To find the share of Si replaced by Ge that brings the Debye temperature of WSi2 (I4/mmm) to 477.6 K (tolerance 8.0 K), we ran a series of r2SCAN calculations in the unnamed code. Only the settings 0, 25, 50, 75 and 100 % are accessible in the present set of runs.

We started at 25 %, which gives 588.2 K. The value exceeds the target, and with a single run the direction is unknown. At 50 %, a second calculation gives 548.8 K.

The linear estimate from the last two runs is about 95 %. Choosing the nearest setting, 100 %, gives 476.4 K. Since this result is within the tolerance, no further runs were needed. In total, the search took three runs.